Calculations with r2SCAN in GPAW are used to identify the share of Ga replaced by In that brings the band gap of Ga3AsP2 (Cmc2_1) to 0.841 eV, within 0.030 eV. The crystal structures used in these calculations had previously been relaxed with PBEsol. The set of permitted settings comprises 0, 16.7, 66.7, 83.3 and 100 % and nothing beyond these.

The first run, at 0 %, gives 1.571 eV. Because the initial run employed an extreme setting and its result exceeded the target, the search can continue in one direction only. The setting 66.7 % is taken next and yields 1.149 eV. The last step went in the right direction but not far enough. The next run is therefore made at 100 %, further along, and gives 0.835 eV. With this result the target of 0.841 eV is met within the tolerance, and the search is complete. The exact target of 0.841 eV would, according to interpolation between the runs, be attained at about 99.4 %.

For reference, the runs are tabulated below in the order of their execution.

```
share replaced (%),band gap (eV)
0,1.571
66.7,1.149
100,0.835
```